The aim is to find which of 13 crystals of space group R3c has a formation energy of -0.46 eV/atom, within 0.10 eV/atom. The formation energy is calculated for one candidate at a time with PBEsol in the unnamed plane-wave code.

From earlier calculations, the volume per atom of each candidate is known. The values are given in the following table.

| candidate | volume per atom (Å³) |
|---|---|
| ScAlO3 | 9.7 |
| VAgS3 | 17.8 |
| SrTiO3 | 11.8 |
| CrSbO3 | 11.7 |
| CdTiO3 | 11.2 |
| GaInC3N6 | 12.7 |
| ScInO3 | 12.1 |
| MgTiO3 | 10.2 |
| CaHgH3 | 14.0 |
| CaTiO3 | 11.2 |
| TiVO3 | 9.8 |
| LiNbS3 | 18.7 |
| NbAgS3 | 19.6 |

Earlier results for crystals of space group R3c show that those with a larger volume per atom mostly have a higher formation energy. This was used to guide the choice. The first calculation is for SrTiO3 and gives -3.26 eV/atom. The value is below the target, and NbAgS3, with a larger volume per atom of 19.6 Å³, is tried next. It gives -0.55 eV/atom. This is the crystal being searched for, and the search ends after two runs.